### Finding the share of Sr replaced by Ba at which Sr2ZnS3 (Pnma) reaches a target band gap

Find the share of Sr replaced by Ba at which Sr2ZnS3 (Pnma) has a band gap of 2.445 eV, within 0.020 eV. The runs use PBE in VASP 6.6.1. The available settings are limited to 0, 12.5, 62.5, 87.5 and 100 %.

At 87.5 %, the first run gives 2.133 eV. This is too low, and one run cannot show which way to go, so a second run is made at 100 %. It gives 2.108 eV. The last step went the wrong way, so the next run is at 12.5 %, on the other side. It gives 2.359 eV. The last step went the right way but not far enough, so the next run is at 0 %, further on. It gives 2.432 eV. Close enough to 2.445 eV, within the tolerance. Done.

All runs described above appear in the table below, in the sequence in which they were carried out.

```
share replaced (%)  band gap (eV)
87.5                        2.133
100                         2.108
12.5                        2.359
0                           2.432
```